The aim is an in-plane stress of -1.5 GPa for CsRe2BiO8 (P-3m1), with a tolerance of 0.1 GPa. The required biaxial strain in the (0001) plane is located by a series of r2SCAN calculations in VASP. The settings considered here are restricted to -3, -1.5, +1.5 and +3 %.

At +1.5 %, a value of 0.7 GPa is obtained.

It is known that more stretching needs more tensile stress. With the current value too high, the calculation was therefore repeated at -3 %, which yielded -1.5 GPa. This meets the target: at -3 %, a value of -1.5 GPa is obtained, after two runs in total.